### ZrO2 (Pca2_1): setting the density by biaxial strain in the (010) plane

For ZrO2 (Pca2_1), runs with PBEsol in VASP 6.6.1 search for the biaxial strain in the (010) plane that brings the density to 6.323 g/cm³, within 0.020 g/cm³. At settings other than -3, -1.5, 0, +1.5 and +3 %, no runs can be done.

The search begins at +3 %, with a result of 5.842 g/cm³.

The value so far is too low. Since stretching a crystal usually lowers its density, the next run moves to 0 %, which gives 6.070 g/cm³.

Drawing a straight line through the last two points puts the target near -3.3 %, so -3 % comes next and gives 6.310 g/cm³.

This falls within the tolerance, so the search for 6.323 g/cm³ ends with three runs.